This search looked for a crystal among 15 point defects in crystals that contain bismuth whose maximum gap near the Fermi level came to 0.884 eV within 0.100 eV, calculating each candidate in turn with PBEsol in VASP.

Values of the distance to the site's neighbours, taken from earlier calculations, were available for all candidates and are listed below.

```
candidate	crystal structure	defect	mean distance to neighbours (Å)
CuBiSeO	P4/nmm	Br-doped, cell of 32 atoms	3.107
BaMg2Bi2	P-3m1	Ge-doped, cell of 30 atoms	2.750
AlBiO3	R3c	Si-doped, cell of 40 atoms	1.820
ScBiO3	R3c	Sn-doped, cell of 30 atoms	2.096
SiBi12O20	I23	H-doped, cell of 33 atoms	2.229
VFeBi	half-Heusler	Ta-doped, cell of 24 atoms	2.562
ScGaBi2O6	R3	Pb-doped, cell of 40 atoms	2.422
BiSbTe2S	–	25% P, sheet	2.666
NaBiTe2	R3m	25% Mg	2.795
Si3Bi2O9	P6_3/m	H-doped, cell of 28 atoms	1.698
Ba2Bi2Se3O2	C2/m	S-doped, cell of 27 atoms	2.790
LaAl2BiO6	R32	Zr-doped, cell of 40 atoms	2.198
Li2NbBiO6	R3	Mo-doped, cell of 40 atoms	1.944
Bi2S2O	–	Si-doped, sheet, cell of 20 atoms	1.723
LaSc2BiO6	R3	25% Zr	2.098
```

In earlier results for point defects in crystals that contain bismuth, those with a larger distance to the site's neighbours had mostly shown a smaller maximum gap near the Fermi level. The candidates were selected on this basis. Calculation began with H-doped SiBi12O20, whose maximum gap near the Fermi level came out at 2.129 eV. This was too high, so a crystal with a larger distance to the site's neighbours came next: Ge-doped BaMg2Bi2, with 2.750 Å. It gave 0.606 eV. From the last two results, a straight line gave a distance to the site's neighbours of roughly 2.655 Å for the target. BiSbTe2S with 25% P, with 2.666 Å, was nearest among those left and gave 0.821 eV. The result matched the target of 0.884 eV within the tolerance, so this crystal was the one sought.